## Looking for the right longitudinal speed of sound among crystals of space group C2/m that contain sulfur

The search is for one of 12 crystals of space group C2/m that contain sulfur with a longitudinal speed of sound of 4.46 km/s, give or take 0.10 km/s. Each candidate is calculated in turn with MACE-MPA-0 in MACE. Earlier calculations already give the mean nearest-neighbour distance of each candidate, as listed below.

| candidate | mean nearest-neighbour distance (Å) |
|---|---|
| MgFeS2O8 | 1.58 |
| Pb2SeS | 3.04 |
| MnFeS2O8 | 1.59 |
| Mg2Zn2SiGeS8 | 2.38 |
| Na2LaLuS4 | 2.79 |
| Zn6Se5S | 2.61 |
| Ta2S5 | 2.32 |
| K2LaLuS4 | 2.87 |
| K2TlBi3S6 | 2.96 |
| Sn4TeSeS2 | 2.99 |
| KTl2Bi3S6 | 2.96 |
| Rb2LaLuS4 | 2.90 |

Previous results give us a rule of thumb for crystals of space group C2/m that contain sulfur. When their mean nearest-neighbour distance is larger, their longitudinal speed of sound is mostly lower, and this guides the choice.

First up is Mg2Zn2SiGeS8, and its longitudinal speed of sound is 5.65 km/s. That is too high, so the next pick has a larger mean nearest-neighbour distance: Pb2SeS, at 3.04 Å. It gives 3.18 km/s. Drawing a straight line through the last two points suggests a mean nearest-neighbour distance of roughly 2.70 Å. The nearest remaining candidate is Na2LaLuS4 (2.79 Å), which gives 4.05 km/s. The linear estimate from the last two results is a mean nearest-neighbour distance of about 2.67 Å. That makes Zn6Se5S, with 2.61 Å, the nearest remaining match, and it gives 4.46 km/s. With this result, the search is over: this is the crystal we wanted, found after four runs.